**Finding the share of Ga replaced by In at which Al2Ga3Sb5 (Cm) reaches a target volume per atom**

We want the share of Ga replaced by In at which Al2Ga3Sb5 (Cm) has a volume per atom of 30.59 Å³. A tolerance of 0.20 Å³ is allowed. The runs use PET-OMAD-S in UPET. Runs are possible only at 0, 16.7, 50, 83.3 and 100 %.

First run: 83.3 %. Result: 31.71 Å³. Too high. With one point the direction is unclear. A second run at 16.7 % gives 29.36 Å³.

From the last two runs, a linear estimate gives about 52 %. The closest setting we can use is 50 %. This gives 30.49 Å³. The tolerance is met, and no further run is needed.